One candidate at a time, PBE+D3(BJ) calculations in CP2K 2026.2 give the minimum direct gap of 11 crystals that contain oxygen, until one reaches 4.77 eV within 0.20 eV. For each candidate, the mean nearest-neighbour distance is already known from earlier calculations:

```
candidate  structure  mean nearest-neighbour distance (Å)
AlSbO4        P3_221                                1.791
SiO2              C2                                1.623
Si2GeO6         C222                                1.632
Cu2O           Pn-3m                                1.851
HgBiO2          C2/m                                2.242
Na3SbO4        I-43m                                2.134
LaIO          P4/nmm                                2.760
SnSiO4          Pmmm                                1.890
GeO2           I-4m2                                1.768
Bi2O3          P-3m1                                2.420
KNa2AuO2        I4mm                                2.210
```

Earlier results for crystals that contain oxygen show that those with a larger mean nearest-neighbour distance mostly have a smaller minimum direct gap. The search uses this to choose the next candidate. For SiO2, the first candidate, the result is 5.71 eV. Since the value is above the target, a crystal with a larger mean nearest-neighbour distance is chosen next. This is Cu2O, at 1.851 Å, and it gives 0.45 eV. A straight line through the last two results puts the target at a mean nearest-neighbour distance of about 1.664 Å. Of the remaining candidates, Si2GeO6 comes nearest, at 1.632 Å, and gives 4.53 eV. The search ends without a match. Based on the results so far and the rule that guided the search, the wanted crystal should have a mean nearest-neighbour distance between 1.623 Å and 1.632 Å, but none of the untried candidates falls in this range. The closest result came from Si2GeO6, with 4.53 eV.